Searching crystals that contain hafnium for a target minimum direct gap

The target is a minimum direct gap of 2.420 eV with a tolerance of 0.030 eV, among 8 crystals that contain hafnium. Calculations use HSE06 in VASP, one candidate at a time. The geometries come from a prior relaxation with rev-vdW-DF2. Known values of mean atomic mass for all candidates:

| candidate | structure | mean atomic mass (u) |
|---|---|---|
| HfPtS4 | P2/m | 83.6 |
| ZrHf2S6 | P-3m1 | 71.2 |
| HfSn2Se3S3 | P3m1 | 83.2 |
| MgHf2GeO6 | R3 | 55.0 |
| HfSe2 | CdI2 type | 112.1 |
| HfSnSeS3 | P3m1 | 78.7 |
| Hf5Se7S3 | P3m1 | 102.8 |
| ZrHfSnSe6 | P3m1 | 95.8 |

In earlier results on crystals that contain hafnium, the minimum direct gap was mostly smaller for those with a higher mean atomic mass. This trend guides the choice.

We begin with HfPtS4. Its minimum direct gap comes out as 1.875 eV. The value is too low. Moving to a lower mean atomic mass, we take ZrHf2S6, whose mean atomic mass is 71.2 u, and obtain 2.421 eV. This crystal is the match, and the search concludes.